**Search over the biaxial strain in the (001) plane for a target density of FeCoB2 (I-4m2)**

The aim of this part was to find the biaxial strain in the (001) plane at which the density of FeCoB2 (I-4m2) reached 7.20 g/cm³, within 0.01 g/cm³. To answer this, calculations were run with PBE in Quantum ESPRESSO 7.5. We were able to run the calculations at -2.25, -1.5, -0.75 and 0 % and at no other settings.

The first setting tried was 0 %, and the result was 7.13 g/cm³.

At this point the value was too low. From physics, stretching a crystal usually lowers its density. Following this, -1.5 % was run next and gave 7.27 g/cm³.

A linear estimate based on the last two runs gave about -0.75 %. The run at the nearest available setting, -0.75 %, gave 7.20 g/cm³.

This result was close enough to the target of 7.20 g/cm³, and the search was stopped after three runs.

Every calculation mentioned so far is shown in the table below, listed in the order in which it was run.

| strain (%) | density (g/cm³) |
|---|---|
| 0 | 7.13 |
| -1.5 | 7.27 |
| -0.75 | 7.20 |